## Screening of films with (11-20) faces for a chosen value of the electron affinity

This search targets an electron affinity of 4.336 eV (within 0.080 eV) among 13 films with (11-20) faces. I calculate candidates one by one with PBE in VASP. For the crystal structures, I relied on a prior relaxation performed with PBEsol. Earlier calculations give the band gap for each candidate, as summarised below.

| candidate | crystal structure | film | band gap (eV) |
|---|---|---|---|
| CdSiN2(11-20) | R3m | 7.8 Å | 0.545 |
| GaIn2As3(11-20) | P3m1 | 8.4 Å | 0.978 |
| GeSnSeS(11-20) | R3m | 8.0 Å | 0.792 |
| InCuSe2(11-20) | P3m1 | 4.1 Å | 1.042 |
| Li2NbBiO6(11-20) | R-3 | 7.8 Å | 1.081 |
| Cd2PI(11-20) | R3m | 8.7 Å | 1.444 |
| AgBr(11-20) | wurtzite | 8.7 Å | 1.714 |
| ScGaN2(11-20) | R3m | 8.3 Å | 1.567 |
| TlBiS2(11-20) | R-3m | 4.1 Å | 1.894 |
| ZnSiP2(11-20) | R3m | 7.6 Å | 0.547 |
| Li2TaNbO6(11-20) | R-3 | 10.3 Å | 3.177 |
| Al2GaP3(11-20) | P3m1 | 5.8 Å | 0.457 |
| SiGe2Pb(11-20) | R3m | 4.2 Å | 0.306 |

Since earlier results for films with (11-20) faces mostly pair a larger band gap with a smaller electron affinity, I use the band gap to pick which candidate to try.

The first candidate is TlBiS2(11-20), for which I obtain 3.041 eV. With the result below the target, I move to GeSnSeS(11-20), whose band gap of 0.792 eV is smaller. The calculation gives 3.880 eV. The value lies below the target, so I select SiGe2Pb(11-20), with a smaller band gap of 0.306 eV. I find 4.340 eV. This crystal matches the target of 4.336 eV within the tolerance, so it is the one I was looking for. The search took three runs.